This search asks which of 9 crystals of three elements reaches an effective hole mass of 1.88 mₑ, within 0.07 mₑ. We use PBEsol in CP2K 2026.2 and calculate one candidate at a time. The table below lists the band gap for each candidate, taken from earlier calculations.

| candidate | band gap (eV) |
|---|---|
| YScO3 (P3m1) | 3.6 |
| Al4SbAs3 (I-42m) | 1.0 |
| HfPtGe (half-Heusler) | 1.3 |
| LaCeCl6 (P-6) | 2.0 |
| Al5SbAs4 (R3m) | 0.6 |
| Sr3PCl3 (Pm-3m) | 1.4 |
| CaMoO4 (I4_1/a) | 3.3 |
| Si5PbN8 (R-3m) | 1.2 |
| RbBrO3 (R3m) | 3.5 |

A useful guide here comes from earlier results for crystals of three elements. In these, a larger band gap is mostly found together with a larger effective hole mass, and we chose candidates accordingly. The first candidate is RbBrO3, and its effective hole mass comes out as 2.38 mₑ. That is too high. The next candidate should have a smaller band gap, so we choose CaMoO4, with 3.3 eV, and obtain 2.08 mₑ. We need to bring the value down, so the next crystal should have a smaller band gap. We pick Sr3PCl3 (1.4 eV) and get 0.37 mₑ. This is too low, so we next take a crystal with a larger band gap: LaCeCl6, whose band gap is 2.0 eV. It gives 1.74 mₑ. At this point the search comes to an end. The rule and the results so far call for a band gap between 2.0 eV and 3.3 eV, but every candidate still untried lies outside that range. The closest value obtained was 1.74 mₑ, for LaCeCl6.